The aim is to find the biaxial strain in the (010) plane at which the volume per atom of Sc5In2N7 (C2/m) reaches 12.09 Å³, within 0.02 Å³. This is determined by calculations with SevenNet-0 in SevenNet 0.13.0. The admissible settings for a run are limited to -1.6, -0.8, 0, +0.8 and +1.6 %.

Starting at 0 %, the calculation gives 11.86 Å³.

At this stage the result was too low. It is known that stretching a crystal usually gives it more volume. Accordingly, the search moved to +0.8 %, where the calculated value was 11.98 Å³.

A straight line through the last two runs reaches the target at about +1.53 %. The nearest available setting, +1.6 %, gives 12.10 Å³.

This result lies within the tolerance, and the search ended.